# Target density of YPbPS (P4/mmm): search over biaxial strain in the (001) plane

The biaxial strain in the (001) plane at which the density of YPbPS (P4/mmm) comes to 6.172 g/cm³, within 0.020 g/cm³, is sought. Calculations were performed with MACE-MPA-0 in MACE 0.3.16. No settings other than -4.5, -3, -1.5 and 0 % were considered in the calculations.

At 0 %, the first run yields 6.008 g/cm³. The next run used -1.5 %, which gave 6.162 g/cm³. This setting was chosen on the side indicated by physics, since stretching a crystal usually lowers its density and the preceding value was too low. This value lies within the tolerance, so the search was concluded after two runs.